For MnGaPd2 (Heusler), I want to know at which pressure the density equals 10.833 g/cm³ to within 0.050 g/cm³. I run Quantum ESPRESSO with PBEsol at a series of settings to find out. I can only run calculations at the following settings: 0, 5, 10 and 20 GPa.

At 0 GPa I get 9.889 g/cm³.
The value so far was too low. Since pressure raises the density, I moved to 5 GPa, on the side this points to, and obtained 10.160 g/cm³.
The linear estimate from the last two runs is about 17.4 GPa. At 20 GPa, the nearest setting I can use, the result is 10.856 g/cm³.
This meets the target within the tolerance, so I concluded the search after three runs.